**Finding the pressure that gives Fe2SiSn (P-6m2) a chosen mean nearest-neighbour distance**

The task is to find the pressure at which Fe2SiSn (P-6m2) has a mean nearest-neighbour distance of 2.3874 Å, to within 0.0020 Å. The calculations use PBEsol in the unnamed plane-wave code. Only the following settings are available for runs: 0, 3, 6 and 9 GPa.

The run at 6 GPa comes first and gives 2.3748 Å. Here pressure usually brings the atoms closer together. With the value so far too low, that places the next run at 3 GPa, and the result there is 2.3883 Å.

With 2.3883 Å at 3 GPa, the target is met. In total we needed two runs. If we interpolate between the runs, we find that 2.3874 Å itself would be reached near 3.20 GPa.